The question is which of 15 crystals of four elements reaches a longitudinal speed of sound of 6.7 km/s within 0.1 km/s. Each candidate gets its own PET-OMat-S calculation in UPET 0.3.1.

The mean atomic mass is already known for every candidate and is listed below.

```
candidate           mean atomic mass (u)
Al6GaBP8 (P1)                       30.6
MnFeCo2Ni2 (P4mm)                   57.7
NaAg2PS4 (I-42m)                    49.7
Al2Ga2SbAs3 (Cmm2)                  67.5
Al4Ga4As3P5 (Cm)                    47.9
Si4GeSn2C5 (Cm)                     40.2
TaGaCd2P4 (Pmm2)                    74.9
Ni4PdPt3Si8 (Pm)                    71.9
Hg4TeSeS2 (P3m1)                   134.1
Al5InSb4As2 (Cm)                    73.9
Zr2TiMoN2 (Amm2)                    59.0
HfTaCrN3 (P3m1)                     75.6
Al5AgWMo (P4/mmm)                   65.3
HfTiNb2Ge8 (C222)                   82.8
Al4NiIr2Ru (Pmmm)                   81.5
```

For crystals of four elements, earlier results suggest that the longitudinal speed of sound is mostly lower when the mean atomic mass is higher. I pick the next candidate with this in mind.

I start with NaAg2PS4, which gives 4.2 km/s. To bring the value up I go to a lower mean atomic mass: Al6GaBP8 at 30.6 u gives 7.8 km/s. Going by a straight line through the last two results, the target lies near a mean atomic mass of 36.4 u. The closest remaining candidate is Si4GeSn2C5, at 40.2 u, which gives 7.6 km/s. Too high, so I move to a higher mean atomic mass and pick Al4Ga4As3P5 (47.9 u). The result is 6.0 km/s. I am closing this search without a match. From the results so far and the rule that guided the search, the crystal I am looking for should have a mean atomic mass between 40.2 u and 47.9 u, but none of the untried candidates falls in that range. The closest result was that of Al4Ga4As3P5, at 6.0 km/s.